Calculations with PBEsol in VASP 6.6.1, done for one candidate at a time, are used to find which of 11 films that contain scandium has a band gap of 1.919 eV, within 0.100 eV. For each candidate, earlier calculations provide the mean nearest-neighbour distance:

| candidate | crystal structure | film | mean nearest-neighbour distance (Å) |
|---|---|---|---|
| ScGa2InO6(10-10) | P-3m1 | 8.6 Å | 1.9501 |
| Sc2GaN3(001) | I4/mmm | 6.6 Å | 2.0987 |
| MgSc6Al3Cd2(110) | – | 7 Å, Cd at the surface | 2.9490 |
| ScS(110) | – | 11 Å, Sc at the surface | 2.5202 |
| Sc2InNiCu(100) | – | 7 Å, Cu at the surface | 2.5538 |
| YSc2In2N5(100) | – | 9 Å, Y at the surface | 2.1448 |
| ScGaInN3(11-20) | P3m1 | 7.9 Å | 2.1074 |
| Li2ScBiS4(010) | C2/m | 3.8 Å | 2.4011 |
| ScGaHgO4(11-20) | R3m | 8.3 Å | 1.9838 |
| ScTaO4(010) | P-1 | 10.2 Å | 1.9657 |
| ScZnInO4(11-20) | R3m | 6.8 Å | 1.9758 |

In earlier results for films that contain scandium, those with a larger mean nearest-neighbour distance were mostly the ones with a smaller band gap. This is used to pick the next candidate.

1. A first calculation, for ScGaInN3(11-20), yields a band gap of 0.000 eV.
2. For ScGa2InO6(10-10), chosen for its smaller mean nearest-neighbour distance of 1.9501 Å after a result that was too low, the calculation gives 1.850 eV.

Since the result falls within the tolerance of the target, this crystal is the answer and the search ends.